Adjusting pressure to reach a target maximum zone-centre phonon frequency without LO shift in Cd (hcp)

The task is to find the pressure that brings the maximum zone-centre phonon frequency without LO shift of Cd (hcp) to 131.1 cm⁻¹ within 0.9 cm⁻¹. To this end, calculations were performed with PBEsol in VASP. The runs are restricted to 0, 1, 2, 3 and 4 GPa, and no other settings are available.

The initial run was made at 0 GPa and produced 118.3 cm⁻¹. The starting setting was the most extreme one available. Its value fell short of the target. Settings on the far side do not exist, so the search moved the other way. With 2 GPa, the value is 127.4 cm⁻¹. A linear estimate from the last two results places the target at about 2.8 GPa. The run was made at 3 GPa, the closest setting available, and yielded 131.5 cm⁻¹. This lies within the tolerance of the target, and the search is concluded after three runs.